The question is which of 12 crystals of space group P2_1/c has a band gap of 2.59 eV, within 0.20 eV. I calculate the band gap with HSE06@PBE in GPAW, one candidate at a time. I did not relax the structures in this step. They had been relaxed with PBEsol beforehand. I start from the mean atomic mass, which is available for all candidates:

```
candidate,mean atomic mass (u)
NaSb,72.38
OsP4,62.83
Na2Zn2S3,38.99
CdP4,47.26
BaLa2ZrO6,60.24
LiLa2TaO6,56.17
Na2Be2O3,16.00
KAgO2,44.74
LiBeN,9.99
YNbO4,40.97
BaPTe3,110.22
CsBSe3,76.13
```

Earlier results for crystals of space group P2_1/c show that those with a higher mean atomic mass mostly have a smaller band gap. This relation guides the choice among the candidates. Starting with BaLa2ZrO6, I obtain a band gap of 3.96 eV. That is too high, so the next candidate should have a higher mean atomic mass. I chose CsBSe3, whose mean atomic mass is 76.13 u. It gives 2.58 eV. The result meets the target value 2.59 eV, so this is the crystal I was looking for.